## A search over the biaxial strain in the (0001) plane for a target mean nearest-neighbour distance in InSe (R3m)

The question here is at which biaxial strain in the (0001) plane the mean nearest-neighbour distance of InSe (R3m) reaches 2.6701 Å, within 0.0007 Å. Calculations with PBE+D3(BJ) in the unnamed plane-wave code answer it. One thing to be aware of is that the setting cannot be varied freely. Runs are possible at -0.5, 0, +0.5 and +1 % and at no other values.

A first run at 0 % gives 2.6606 Å. The current result is too low, and stretching a crystal usually moves its atoms apart. Putting those two together, the next setting to try was +1 %. It gave 2.6700 Å. That is close enough to 2.6701 Å, so no further runs were needed.